### Selection of crystals that contain oxygen by minimum direct gap

The question was which of 11 crystals that contain oxygen had a minimum direct gap of 5.49 eV, within 0.10 eV. The minimum direct gap was calculated for one candidate at a time with LDA in CP2K 2026.2. All crystals were taken in structures that had already been relaxed with r2SCAN.

Below, the already known mean atomic mass is listed for every candidate.

| candidate | mean atomic mass (u) |
|---|---|
| ZnSnO3 (R-3) | 46.4 |
| Ga2O3 (Ia-3) | 37.5 |
| Al2O3 (Ia-3) | 20.4 |
| ZnCdSn2O6 (R3) | 51.1 |
| In2O3 (Ia-3) | 55.5 |
| Zn2Cd3Sn3O8 (C2) | 59.5 |
| ScIn2Cu3O6 (C2/m) | 46.8 |
| KLaSn2O6 (P4/mmm) | 51.1 |
| Na2Zn2O3 (P4_32_12) | 32.1 |
| CaVAsO6 (Cm) | 29.1 |
| KLaZrSnO6 (I-4) | 48.4 |

Earlier results for crystals that contain oxygen showed that those with a higher mean atomic mass mostly had a smaller minimum direct gap, and this guided the choice of candidates.

The first candidate was Zn2Cd3Sn3O8, whose minimum direct gap came out as 1.08 eV. Too low. The search moved to a lower mean atomic mass and chose CaVAsO6, at 29.1 u, which gave 2.11 eV. The result was too low, so a crystal with a lower mean atomic mass was taken next: Al2O3, whose mean atomic mass is 20.4 u. It gave 5.49 eV. This was the crystal sought, and the search ended after three runs.